The question is which strain along [100] under uniaxial stress brings the volume per atom of In6Se7 (P2_1/m) to 25.461 Å³, within 0.020 Å³. Calculations with PBEsol in the unnamed code answer it. Runs are available only at -2, -1, 0, +1 and +2 %.

The first run, at 0 %, gives 25.296 Å³.

Stretching a crystal usually gives it more volume. With the value too low, the next run uses +2 % and gives 25.467 Å³. This meets the target of 25.461 Å³ within tolerance, so no further runs are needed.